Using VASP with PBEsol, we locate the pressure at which Ba4Zr3TiO12 (P4/mmm) reaches a density of 6.24 g/cm³ to within 0.01 g/cm³. The available settings are limited to 0, 2, 4, 6 and 8 GPa.

The search begins at 8 GPa, which gives 6.52 g/cm³. So far the result is too high. From physics, pressure raises the density. This points to 4 GPa, and the run gives 6.39 g/cm³. From a straight line through the two most recent runs, the target lies at roughly -0.6 GPa. At 0 GPa, the closest available setting, we find 6.24 g/cm³. The result meets the target of 6.24 g/cm³ within the tolerance, so the search stops after three runs.